This search looks for the strain along [0001] under uniaxial stress that brings the volume per atom of Si2Ge (P3m1) to 20.95 Å³, within 0.02 Å³, using PBEsol in Quantum ESPRESSO. The settings open to us are limited to -1, 0, +1 and +2 %.

The first run, at 0 %, gives 20.82 Å³. Stretching a crystal usually gives it more volume. With the current value too low, that points to +2 %, which gives 21.10 Å³. A straight line through the last two runs reaches the target at about +0.9 %. The nearest available setting is +1 %, which gives 20.96 Å³. The search ends with this run, as the result lies within the tolerance.

Runs described so far, listed in the order made:

| strain (%) | volume per atom (Å³) |
|---|---|
| 0 | 20.82 |
| 2 | 21.10 |
| 1 | 20.96 |